Here is a search problem. For NbB2 (P6/mmm), at which pressure does the density come to 6.825 g/cm³ within 0.009 g/cm³? The runs use LAK in VASP 6.6.1. Only the settings 0, 2, 4, 6 and 8 GPa are open to us, so we work with these.

We start at 2 GPa. The result is 6.785 g/cm³. The current value is too low, and pressure raises the density. Both together point to 4 GPa as the next setting. Running it gives 6.831 g/cm³. This is within the tolerance, so the search ends here. For the record, interpolation between the runs puts exactly 6.825 g/cm³ at roughly 3.74 GPa.